Among crystals that contain gallium, one crystal with the wanted effective hole mass

Here, 13 crystals that contain gallium are candidates for an effective hole mass of 2.934 mₑ, with a tolerance of 0.030 mₑ. Their effective hole masses are calculated singly with r2SCAN, run in VASP 6.6.1, until one fits. The following table gives the band gap for every candidate, taken from earlier calculations.

```
candidate     structure  band gap (eV)
Al5Ga3Sb8            Cm          0.774
Al2GaInS6            R3          2.190
AlGa3InAsP4          Cm          1.770
Al5GaAs2P4           Cm          1.918
Ga3BAs4           P-43m          0.798
ZnGa4As4S           R3m          1.020
AlGaInSb2P       C222_1          0.540
Sc3Al2GaN6         Pmm2          1.338
Mg2GaAgSe2S2     Pmn2_1          2.384
Ga3InHg2Se8          C2          1.246
Al2Ga4As3P3        P3m1          1.242
Al2Ga2GeO8         C2/m          3.758
Al3Ga2In2Sb7      I-4m2          0.809
```

Earlier results for crystals that contain gallium show that those with a larger band gap mostly also have a larger effective hole mass, and this guides the choice among the candidates. The first candidate is Al5Ga3Sb8, whose effective hole mass comes out as 0.138 mₑ. Since the value is too low, the next candidate should have a larger band gap. Al2Ga2GeO8, with 3.758 eV, gives 2.933 mₑ. That matches the target of 2.934 mₑ, so this crystal is the one being looked for.